# Selecting one of the crystals of three elements by its volume per atom

I looked for a crystal among 15 crystals of three elements with a volume per atom of 13.9 Å³, within 0.7 Å³, calculating the volume per atom for one candidate at a time with optB88-vdW in CP2K. The following table lists the mean atomic mass of each candidate, which was known before the search.

| candidate | structure | mean atomic mass (u) |
|---|---|---|
| ScAuSn | half-Heusler | 120.21 |
| GaInO3 | P6_3/mmc | 46.51 |
| SiSeS | P3m1 | 46.37 |
| Sb2TeSe2 | R3m | 105.81 |
| CaZrO3 | cubic perovskite | 35.86 |
| Ti3Se5S | P3m1 | 63.39 |
| TaPtS4 | P2/m | 84.05 |
| AgPN2 | I-42d | 41.71 |
| TaSnS4 | P-3m1 | 71.32 |
| TiSnS4 | P-3m1 | 49.14 |
| LiYSe2 | R-3m | 63.45 |
| Sc2GeTe4 | I-4m2 | 96.13 |
| HfTiS4 | P-3m1 | 59.10 |
| MoSi3C4 | P3m1 | 28.53 |
| MoTeSe | P6_3mc | 100.84 |

Earlier results for crystals of three elements show that those with a higher mean atomic mass mostly have a larger volume per atom. I used this to guide the choice of the next candidate.

Starting with Ti3Se5S, I obtain 22.0 Å³. Since the result exceeds the target, the next candidate has a lower mean atomic mass. I took MoSi3C4 (28.53 u) and obtained 11.1 Å³. Drawing a straight line through the two most recent results gives a mean atomic mass of roughly 37.48 u. I therefore calculated CaZrO3 (35.86 u), the nearest candidate left, and obtained 14.2 Å³. This crystal is therefore the one I was looking for.